The goal is to find the biaxial strain in the (0001) plane that brings the density of BN (P6_3/mmc) to 2.24 g/cm³, with a tolerance of 0.01 g/cm³. Each run is a GFN1-xTB calculation in tblite. The settings you can choose from are -1.5, -0.75, 0, +0.75 and +1.5 %, and nothing in between can be run.

The first run, at -1.5 %, gives 2.30 g/cm³.

The current value is too high. We know that stretching a crystal usually lowers its density. That points to 0 % as the next setting, and it gives 2.24 g/cm³.

This lies within the tolerance of the target, so no further runs are needed.